The question is which of 10 crystals of four elements has a minimum direct gap of 7.24 eV, within 0.20 eV. I calculated candidates one at a time using GLLB-SC in GPAW 26.7.0. I used structures that had already been relaxed with PBE.

This table gives the mean atomic mass of each candidate, known before the search.

| candidate | structure | mean atomic mass (u) |
|---|---|---|
| Zn8Te3Se3S2 | Pm | 75.4 |
| Na2Bi2TeS3 | Cm | 86.0 |
| MgCd2Se2S | Imm2 | 73.2 |
| AlGaCdS4 | P2 | 48.2 |
| Ba2ZrSnO6 | Fm-3m | 58.1 |
| Zn5CdSe3S3 | P3m1 | 64.4 |
| MgCd3Te2Se2 | P3m1 | 96.8 |
| ZnGeAsP | I2_12_12_1 | 61.0 |
| NaGaSi2O6 | C2/c | 24.5 |
| Ba2ZrTiO6 | Pmm2 | 51.0 |

In earlier results for crystals of four elements, the minimum direct gap is mostly smaller when the mean atomic mass is higher. This trend guides the choice.

The search starts at Ba2ZrSnO6, whose minimum direct gap is 6.39 eV.

Since the result is below the target, I picked Ba2ZrTiO6, with a lower mean atomic mass of 51.0 u. Its result is 4.84 eV.

Ba2ZrTiO6 did not follow the rule of thumb and moved away from the target, so mean atomic mass alone does not decide it. The search goes on. Since the result is below the target, I picked NaGaSi2O6, with a lower mean atomic mass of 24.5 u. Its result is 7.20 eV.

That is close enough to 7.24 eV, so the search ends with this crystal.